I wanted to find out which of 14 crystals of three elements had a density of 5.22 g/cm³, within 0.20 g/cm³. The candidates were calculated one at a time with rev-vdW-DF2 in VASP. Before the search began, the mean atomic mass of each candidate was known. It is given below.

\begin{tabular}{lr}
\hline
candidate & mean atomic mass (u) \\
\hline
Ga2SeS (P-6m2) & 62.62 \\
MnPTe3 (R-3) & 93.74 \\
HfSn4Se10 (P-3m1) & 96.20 \\
TiTaC2 (Pmmn) & 63.21 \\
CrPtS4 (P2/m) & 62.55 \\
B2TeC (P3m1) & 40.31 \\
TiSi3C4 (Pmm2) & 22.52 \\
Bi2SeO5 (Aem2) & 72.12 \\
MoSnSe4 (P-6m2) & 88.42 \\
NiPt3Te4 (R3m) & 144.29 \\
SiGeSn2 (Pm) & 84.53 \\
SnPbBr4 (P2/m) & 107.59 \\
Ge5Se6S4 (P-3m1) & 64.35 \\
AgNO2 (Imm2) & 38.47 \\
\hline
\end{tabular}

For crystals of three elements, earlier results had shown that a higher mean atomic mass mostly went with a higher density. The next candidate was chosen with this in mind. I started with MnPTe3, which gave 6.33 g/cm³. Since the result was above the target, I moved to a lower mean atomic mass and took Bi2SeO5 (72.12 u). This gave 7.45 g/cm³. With Bi2SeO5, the value moved away from the target instead of toward it. This showed that the mean atomic mass alone did not decide the result, and the search was continued. Because the result was too high, the search turned to a lower mean atomic mass. AgNO2, with a mean atomic mass of 38.47 u, gave 4.76 g/cm³. A straight line through the last two results put the target at a mean atomic mass of about 44.22 u. Of the remaining candidates, B2TeC came closest, with 40.31 u, and it gave 5.26 g/cm³. This matched the target of 5.22 g/cm³, and the search was stopped.